Finding a target maximum zone-centre phonon frequency without LO shift among crystals of space group P2_13

The question was which of 11 crystals of space group P2_13 had a maximum zone-centre phonon frequency without LO shift of 288.2 cm⁻¹, within 10.0 cm⁻¹. It was answered by SevenNet-l3i5 calculations in SevenNet, one candidate after another.

Before the search, the mean nearest-neighbour distance of each candidate was already known from earlier calculations:

| candidate | mean nearest-neighbour distance (Å) |
|---|---|
| FeSi | 2.283 |
| IrSi | 2.518 |
| ZrSO | 2.273 |
| SnSeO | 2.371 |
| GeSeO | 2.223 |
| ZrSeO | 2.320 |
| RuSi | 2.389 |
| CoSi | 2.320 |
| ZrSeS | 2.756 |
| NiSi | 2.389 |
| PtSi | 2.474 |

Among crystals of space group P2_13, a larger mean nearest-neighbour distance mostly went with a lower maximum zone-centre phonon frequency without LO shift in earlier results, and the search made use of this.

The first candidate was GeSeO, with a maximum zone-centre phonon frequency without LO shift of 306.8 cm⁻¹. This was too high, so a crystal with a larger mean nearest-neighbour distance came next: ZrSO, with a mean nearest-neighbour distance of 2.273 Å. It gave 538.0 cm⁻¹. ZrSO did not follow the rule of thumb, and its result lay further from the target. The mean nearest-neighbour distance was thus not all that counted, and the search went on. Being too high, this pointed to a crystal with a larger mean nearest-neighbour distance. The choice was ZrSeS, with 2.756 Å, and it gave 225.8 cm⁻¹. Being too low, this pointed to a crystal with a smaller mean nearest-neighbour distance. The choice was IrSi, with 2.518 Å, and it gave 287.0 cm⁻¹. The value was within the tolerance, so this crystal was taken as the result of the search.